Which strain along [110] under uniaxial stress gives Hf3Ge2 (P4/mbm) a density of 11.944 g/cm³, within 0.009 g/cm³? Each run is an r2SCAN calculation in the unnamed plane-wave code. Runs are limited to 0, +1.2, +2.4 and +3.6 %.

At +3.6 % the calculation gives 11.877 g/cm³.

The last result is too low, and stretching a crystal usually lowers its density. The next run therefore uses +1.2 % and gives 12.002 g/cm³.

The last two points put the target near +2.3 % on a straight line. Run at +2.4 %, the nearest available, gives 11.939 g/cm³.

This is within the tolerance, so the search ends.